# Tuning the lattice parameter a of GdScO3 (P-3m1) through the share of Gd replaced by In

We want the share of Gd replaced by In at which GdScO3 (P-3m1) has a lattice parameter a of 3.4471 Å, give or take 0.0100 Å. To find it we run MACE-MPA-0 calculations with MACE. What we have to work with is a fixed set of settings, namely 0, 25, 50, 75 and 100 %.

The first run is at 0 %, and it comes out at 3.5960 Å. The first run lay at the limit of the available settings, and its value is too high. Of the settings left, 25 % is taken next. The result is 3.5640 Å. The last step helped but fell short, so the next run is at 75 %, further along. It gives 3.4737 Å. Drawing a straight line through the last two points puts the target near 90 %, so we go to 100 %, the closest available setting, and get 3.4160 Å. No available setting reaches the target. Between 75 % and 100 %, which are neighbours, the results straddle 3.4471 Å without either landing within the tolerance. The closer result belongs to 75 %, at 3.4737 Å, and if we draw a straight line between the two points, the target falls at about 87 %.